**Finding the biaxial strain in the (0001) plane at which ZnBeTeSe (P3m1) reaches a target band gap**

We determine at what biaxial strain in the (0001) plane the band gap of ZnBeTeSe (P3m1) comes to 1.483 eV within a tolerance of 0.007 eV. The calculations are carried out with PBE+D3(BJ) in GPAW 26.7.0. Within the present set of calculations, the setting can take only the values -1.5, -0.75, 0, +0.75 and +1.5 %, and values in between are not accessible.

A first calculation at 0 % gives a value of 1.448 eV. This value is too low, and since a single run does not show which way to go, a second run is made at +1.5 %. It gives 1.367 eV. From a straight line through the last two points, the target should lie at about −0.65 %. The closest setting that can be used is −0.75 %, which yields 1.478 eV. This lies within the tolerance around the target of 1.483 eV, so the search ends here after three runs.